The aim is to find the pressure at which Mg3H4Se5 (P-3m1) has a lattice parameter c of 14.3034 Å, within 0.0400 Å. Each run is a PET-OMat-S+D3(BJ) calculation in UPET 0.3.1. A run can be set up at 0, 2, 4 and 6 GPa, but not at any other setting.

The first run, at 0 GPa, gives 15.0017 Å.

So far the result is too high. It is known that pressure usually shortens the lattice parameters. This points to 4 GPa as the next setting, which gives 14.3275 Å.

That lies within the tolerance around the target of 14.3034 Å. The search stops here.